This section identifies which of 9 crystals that contain niobium has a formation energy of -0.25 eV/atom, within 0.06 eV/atom. The formation energy is calculated for one candidate at a time with PBEsol in the unnamed code. The volume per atom of every candidate is known from earlier calculations and is given in the following table.

| candidate | structure | volume per atom (Å³) |
|---|---|---|
| HfNbV2N4 | P-6m2 | 9.65 |
| Ta7NbN8 | P-6m2 | 10.44 |
| NbVCO | P3m1 | 9.86 |
| Ta2NbW5 | I4/mmm | 16.28 |
| HfTiNbN3 | Imm2 | 10.47 |
| HfNb3CN3 | Amm2 | 10.91 |
| Zr4NbN5 | R-3m | 11.51 |
| TaNbMo2 | Cmmm | 16.32 |
| TiNbAlW | P4mm | 16.13 |

The choice of candidates rests on a trend seen in earlier results for crystals that contain niobium, where a larger volume per atom mostly comes with a higher formation energy.

TaNbMo2 is taken first and gives -0.09 eV/atom. A result above the target calls for a crystal with a smaller volume per atom. The next candidate, TiNbAlW (16.13 Å³), gives -0.23 eV/atom. With its result inside the tolerance, this crystal is the one sought, and no further candidates are examined.